Determination of the pressure at which Al2GaP2N (P3m1) attains a prescribed density

The aim is to find the pressure that brings the density of Al2GaP2N (P3m1) to 3.10 g/cm³, within 0.01 g/cm³. This is done by a sequence of calculations with RPBE in SIESTA. The settings open to calculation are restricted to 0, 1.5, 3 and 4.5 GPa.

The starting point is 0 GPa, for which 3.05 g/cm³ is found. Because the current result is too low and pressure raises the density, the search proceeds to 1.5 GPa. The value found there is 3.10 g/cm³. With this result the target of 3.10 g/cm³ is reached within the tolerance, and the search is ended.